The question here is which of 16 crystals that contain indium has an elastic constant C12 of 75 GPa, within 5 GPa. The elastic constant C12 is calculated for one candidate at a time with SevenNet-0+D3(BJ) in SevenNet.

For each candidate, the volume per atom is already known from earlier calculations and is given in the following table.

```
candidate     structure  volume per atom (Å³)
Ga7InSe7S          P3m1                 25.01
Ga2In2Se3S         P3m1                 26.41
AlGa3In2N6         P3m1                 12.66
AlGaIn2O6           R-3                 10.71
ScIn3O6           P-3m1                 13.43
In2BiAs           P-4m2                 33.24
La2TiInO6           R-3                 13.29
In2BiSb           P-4m2                 36.72
La2InFeO6           R-3                 13.24
ScGa2InO6            R3                 11.08
In4Se3S            P3m1                 28.92
InS            P6_3/mmc                 26.32
AlGa2InSbAs3        R3m                 25.42
Al2GaInSe6           R3                 21.89
Al2GaInS6            R3                 18.28
GaInAs2             R3m                 25.70
```

Within crystals that contain indium, earlier results show that the elastic constant C12 is mostly lower where the volume per atom is larger. This tendency guides the selection. The first candidate is InS, with an elastic constant C12 of 36 GPa. To bring the value up, the next candidate is Al2GaInSe6, whose volume per atom is smaller at 21.89 Å³. The result is 78 GPa. Here the tolerance is met, and this crystal is the one that was looked for.